Sought: the pressure that gives Y2GaInS6 (P-6m2) a density of 4.126 g/cm³ ± 0.010 g/cm³. Method: LDA. Program: VASP. Calculations are available only at 0, 1.5, 3, 4.5 and 6 GPa.

At 4.5 GPa, the calculation yields 4.265 g/cm³. It is known that pressure raises the density. As the value so far is too high, the search continued with 3 GPa. The result was 4.200 g/cm³. By a linear estimate from the two latest runs, the target lies at about 1.3 GPa. The run is made at 1.5 GPa, the nearest possible setting, and gives 4.132 g/cm³. The deviation from the target 4.126 g/cm³ is within the tolerance, so the search stops here.